Screening crystals of space group P4/nmm for a target Fermi velocity

The task is to find, among 10 crystals of space group P4/nmm, a crystal whose Fermi velocity is 4.32 ×10⁵ m/s within 0.20 ×10⁵ m/s. Each candidate is computed in turn with LDA in GPAW. Before starting, we collect the volume per atom of each candidate from earlier calculations in a table.

```json
[
  {"candidate": "MgAu", "volume per atom (Å³)": 17.482},
  {"candidate": "TiAu", "volume per atom (Å³)": 16.109},
  {"candidate": "InBi", "volume per atom (Å³)": 28.358},
  {"candidate": "CuMo", "volume per atom (Å³)": 13.293},
  {"candidate": "TaAg", "volume per atom (Å³)": 16.776},
  {"candidate": "ZrS", "volume per atom (Å³)": 16.834},
  {"candidate": "TaMo", "volume per atom (Å³)": 15.971},
  {"candidate": "CuW", "volume per atom (Å³)": 13.492},
  {"candidate": "NiS", "volume per atom (Å³)": 15.001},
  {"candidate": "CuSn", "volume per atom (Å³)": 17.829}
]
```

To guide the choice, we use a trend from earlier results for crystals of space group P4/nmm: those with a larger volume per atom mostly have a higher Fermi velocity.

The first candidate is MgAu, whose Fermi velocity comes out as 9.58 ×10⁵ m/s. To bring the value down, CuW is calculated (volume per atom 13.492 Å³, smaller): 4.29 ×10⁵ m/s. Here we have found the crystal in question, and no further run is needed.